The question here is which pressure sets the effective hole mass of NaNbSb2O6 (P4mm) to 1.032 mₑ, within 0.007 mₑ, and we answer it with optB86b-vdW calculations in VASP 6.6.1. The crystal structures come from an earlier relaxation with PBE+D3(BJ). Calculations are possible at 0, 1, 2 and 4 GPa and at no intermediate or further settings.

The search begins at 4 GPa, where the result is 1.011 mₑ. A first result below the target at the outermost setting leaves only one direction open. The search therefore turns to 1 GPa and finds 1.097 mₑ. The target lies between the results at 1 GPa and 4 GPa, so we try 2 GPa, which lies between them, and obtain 1.044 mₑ. No available setting meets the target. The neighbours 2 GPa and 4 GPa bracket 1.032 mₑ, yet both miss it by more than the tolerance. 2 GPa comes closest, at 1.044 mₑ, and linear interpolation places the target near 2.7 GPa.